This part concerns GaIn2SbAs2 (P3m1). Using SevenNet-0 calculations in SevenNet 0.13.0, I search for the strain along [0001] under uniaxial stress at which its volume per atom is 29.627 Å³, give or take 0.020 Å³. For this question I am limited to the settings -1.6, -0.8, 0, +0.8 and +1.6 %, and I cannot place runs between them.

My first calculation was at 0 %. The result is 29.785 Å³. The value so far was too high. Since stretching a crystal usually gives it more volume, I moved to -1.6 %, on the side this points to, and obtained 29.634 Å³. That is close enough to the target of 29.627 Å³, and the search ends here.